The task here is to find the thickness of a film with (001) faces that brings the work function of CoNiAs2 (Pnnm) to 4.969 eV, with a tolerance of 0.002 eV. The answer comes from calculations with PBE using VASP. Calculations are available only at the following settings: 3.6, 5.4, 7.2 and 9.1 Å.

The search begins at 3.6 Å, where the result is 4.849 eV. Since the first run already sat at one end of the range of settings and its value was too low, the remaining candidates all lie on one side of it. Of these, 5.4 Å comes next, and it gives 4.858 eV. We are closer now, though not yet there, so we go on in the same direction to 9.1 Å. This gives 4.968 eV. With this, the target of 4.969 eV is met within the tolerance, and the search is complete.